## Which of the films with (11-20) faces that contain oxygen has the wanted ionisation energy

Here I look among 11 films with (11-20) faces that contain oxygen for one with an ionisation energy of 6.96 eV within 0.10 eV, calculating each candidate in turn with r2SCAN in VASP.

Earlier calculations give the mean nearest-neighbour distance of each candidate, as listed below.

| candidate | crystal structure | film | mean nearest-neighbour distance (Å) |
|---|---|---|---|
| Al2O3(11-20) | R3m | 7.5 Å | 1.7879 |
| MgSiO3(11-20) | R3c | 9.7 Å | 1.7313 |
| CuRhO2(11-20) | R-3m | 9.2 Å | 1.8732 |
| CdO(11-20) | wurtzite | 3.6 Å | 2.2139 |
| LuYO3(11-20) | P3m1 | 3.6 Å | 2.0941 |
| BaSrO2(11-20) | P-6m2 | 9.1 Å | 2.4894 |
| ZnSiO3(11-20) | R3m | 7.8 Å | 1.7402 |
| MgO(11-20) | wurtzite | 8.3 Å | 1.9282 |
| LaCuO2(11-20) | R-3m | 7.6 Å | 1.9212 |
| CdGeO3(11-20) | R-3c | 5.3 Å | 1.9163 |
| ScAlO3(11-20) | R-3 | 7.5 Å | 1.8830 |

In earlier results for films with (11-20) faces that contain oxygen, the ionisation energy is mostly lower when the mean nearest-neighbour distance is larger. This tells me which candidate to try. First I calculate CdO(11-20): 5.85 eV. The value is too low, so the next candidate is LuYO3(11-20), with a smaller mean nearest-neighbour distance of 2.0941 Å. It yields 4.87 eV. With LuYO3(11-20) I went further from the target, contrary to the rule of thumb. The mean nearest-neighbour distance alone does not decide the matter, and I go on. To bring the value up I need a smaller mean nearest-neighbour distance, so I calculate ZnSiO3(11-20) (1.7402 Å) and find 7.32 eV. I draw a straight line through the last two results. It meets the target at a mean nearest-neighbour distance near 1.7922 Å, so I take Al2O3(11-20), with 1.7879 Å, and get 6.95 eV. The result is within the tolerance, so this is the crystal I wanted.